For Sr3HfTi2O9 (P4/mmm), the aim was to find the pressure at which the lattice parameter c came to 11.74 Å, to within 0.01 Å. This was done by calculations with PBEsol, using VASP. Calculations could be performed at 0, 2.5, 5 and 7.5 GPa, and at these settings alone.

The search began at 0 GPa, where the value came out at 11.84 Å. So far the result had been too high. It is known that pressure usually shortens the lattice parameters. The search therefore moved to 5 GPa, and this gave 11.74 Å. This result met the target of 11.74 Å within the tolerance, which ended the search after two runs.